Locating a target density of states near the Fermi level among crystals that contain boron

The question here is which of 8 crystals that contain boron has a density of states near the Fermi level of 0.36 states/eV per atom, within 0.01 states/eV per atom. The density of states near the Fermi level is calculated with PW91 in GPAW, one candidate at a time. The geometries used here come from an earlier relaxation with PBE. The candidates and their known mean atomic mass are these:

| candidate | structure | mean atomic mass (u) |
|---|---|---|
| InBSbAs | Pmm2 | 80.6 |
| Mn2AlB2 | Cmmm | 31.7 |
| Nb3B4 | Immm | 46.0 |
| MnCoB8 | P2/m | 20.0 |
| NbRuB | P-62m | 68.3 |
| LuNi2B2C | I4/mmm | 54.3 |
| CrMoB8 | C2/m | 23.4 |
| MnBO3 | R-3c | 22.7 |

For crystals that contain boron, a higher mean atomic mass mostly goes with a higher density of states near the Fermi level, as earlier results show. We use this to choose among the candidates. The first candidate is NbRuB, and its density of states near the Fermi level comes out as 0.65 states/eV per atom. This is too high, so we turn to a crystal with a lower mean atomic mass: Mn2AlB2, with 31.7 u. It gives 0.57 states/eV per atom. The result is too high. Following the rule of thumb, we pick MnCoB8, which has a lower mean atomic mass of 20.0 u, and obtain 0.36 states/eV per atom. This crystal is the one we were looking for, found after three runs.